Which of 13 crystals of space group Pm that contain tin has an effective hole mass of 0.16 mₑ, within 0.04 mₑ? To find out, the effective hole mass was calculated for one candidate after another with r2SCAN in VASP. Earlier calculations give the minimum direct gap for every candidate, as shown in the following table.

```
candidate      minimum direct gap (eV)
Cd2Ag4GeSnS8                     0.885
Sn4Te2SeS                        1.033
Si5Ge6Sn                         0.544
Si5SnN8                          3.725
ZrGe2SnO6                        3.236
ZnGa2SnN4                        0.606
ZrSnPb2O6                        3.140
TiSn2Pb3O9                       2.634
Si5Sn3                           0.524
Ge2Sn6Te2Se5S                    1.062
ZnAl2SnN4                        1.239
Sn6Pb2Te2Se5S                    1.112
Si7SnC8                          1.997
```

Earlier results for crystals of space group Pm that contain tin show that those with a larger minimum direct gap mostly have a larger effective hole mass, and this was used to guide the choice of candidates. First, ZrSnPb2O6 was calculated, and the result is 0.93 mₑ. As this is too high, a crystal with a smaller minimum direct gap was needed, and ZnGa2SnN4, at 0.606 eV, gives 0.34 mₑ. The value is above the target, so the next candidate has a smaller minimum direct gap. This is Si5Sn3 (0.524 eV), which gives 0.14 mₑ. Since this is within the tolerance, the search ended here with the crystal that was being looked for, having needed three runs.